The aim is to find, among 10 crystals that contain tellurium, a crystal whose volume per atom is 27.96 Å³ to within 0.20 Å³. The volume per atom was computed with rVV10 in the unnamed plane-wave code, one candidate at a time.

For all candidates, the mean atomic mass is already known. The values are given in the following table.

| candidate | structure | mean atomic mass (u) |
|---|---|---|
| Mo2TeSeS2 | P3m1 | 77.1 |
| Ge2Bi2Te5 | P-3m1 | 133.5 |
| Ca2Bi2Te5 | P-3m1 | 126.2 |
| WMoTe4 | P2_1/m | 131.7 |
| ZrTe2 | P6_3/mmc | 115.5 |
| Sc2GeTe4 | R-3m | 96.1 |
| As3PTe6 | Cm | 102.1 |
| Ge7SnTe4 | Cm | 94.8 |
| ScGeSbTe4 | R3m | 107.1 |
| Sn3Te5Se | R3 | 119.2 |

The choice is guided by earlier results for crystals that contain tellurium: those with a higher mean atomic mass mostly also have a larger volume per atom.

A first calculation for ScGeSbTe4 gives 31.22 Å³. The value lies above the target. A crystal with a lower mean atomic mass is therefore next: Ge7SnTe4, whose mean atomic mass is 94.8 u. It gives 30.21 Å³. Since the result is too high, we moved to a lower mean atomic mass and calculated Mo2TeSeS2 (77.1 u), obtaining 21.09 Å³. We ended the search at this point. Both the values obtained so far and the rule used to pick candidates indicate that the wanted crystal should have a mean atomic mass between 77.1 u and 94.8 u. No candidate left untried lies in this window. The nearest value came from Ge7SnTe4 (30.21 Å³).